### Setting the transverse strain of NbRuB (P-62m) through the strain along [11-20] under uniaxial stress

Take NbRuB (P-62m). We change its strain along [11-20] under uniaxial stress until the transverse strain is 0.8 %, within 0.1 %. The calculations are PBE, done in VASP 6.6.1. There are runs at -3, -1.5, +1.5 and +3 %. Those are the only settings we can use.

Start with -3 %. The value comes out at 1.0 %. Right now we are too high. From physics, a crystal that is stretched in one direction usually shrinks across it. So the next run should use -1.5 %. That run gives 0.5 %. The target 0.8 % is between two neighbouring settings, -3 % and -1.5 %. Each result is outside the tolerance. The closer of the two is -3 %, which gives 1.0 %. If we connect the two results with a straight line, it reaches the target at about -2.4 %.